The aim is to find, among 10 crystals of space group P3m1, one whose effective hole mass comes to 0.51 mₑ, within 0.01 mₑ. I ran LAK in VASP 6.6.1 for one candidate at a time. The structures used here had already been relaxed with r2SCAN. Here are the candidates with their band gap, as found in earlier calculations:

| candidate | band gap (eV) |
|---|---|
| HfSi3C4 | 1.3 |
| Zn6SeS5 | 2.7 |
| CdHgSeS | 0.5 |
| MgCd7Se8 | 1.6 |
| Cd6SeS5 | 1.6 |
| Ge2SnTe2Se | 0.6 |
| AlInSbP | 0.8 |
| Al5InSb4As2 | 1.0 |
| Zn2Cd4Se5S | 1.5 |
| Zn2SeS | 2.5 |

In my earlier results for crystals of space group P3m1, those with a larger band gap mostly also have a larger effective hole mass. I used this to guide the choice, but only within crystals of space group P3m1.

1. The first candidate was Zn2SeS. Its effective hole mass came out as 0.45 mₑ.
2. The value lies below the target, so I went on to Zn6SeS5, whose band gap is larger (2.7 eV). It gave 0.51 mₑ.

Zn6SeS5 gives 0.51 mₑ, close enough to 0.51 mₑ. In total I needed two runs.